The density of W3MoS8 (Imm2) was to be brought to 7.7 g/cm³, within 0.1 g/cm³, by choosing the pressure. Each run used rev-vdW-DF2 in VASP. Runs were possible only at 0, 2, 4 and 8 GPa.

The first run, at 4 GPa, gave 7.4 g/cm³.

It is known that pressure raises the density. Because the current value was too low, 8 GPa was chosen next. It gave 7.7 g/cm³.

As this lay within the tolerance, the search stopped here, having used two runs.